# Tuning the volume per atom of Si3Ge5Sn2 (R3m) by biaxial strain in the (11-20) plane

Which biaxial strain in the (11-20) plane gives Si3Ge5Sn2 (R3m) a volume per atom of 24.2 Å³ within 0.1 Å³? Calculations with PET-OMat-S in UPET 0.3.1 answer this. The accessible settings are limited to -2.25, -1.5, -0.75 and 0 %.

The search begins at 0 %, with a result of 25.0 Å³. Because stretching a crystal usually gives it more volume, a value that is too high points to -0.75 % as the next setting. That run gives 24.7 Å³. A straight line through the last two runs reaches the target at about -2.00 %. The nearest available setting is -2.25 %, which gives 24.2 Å³. With the result this close to 24.2 Å³, within the tolerance, no further runs are needed. The search took three runs.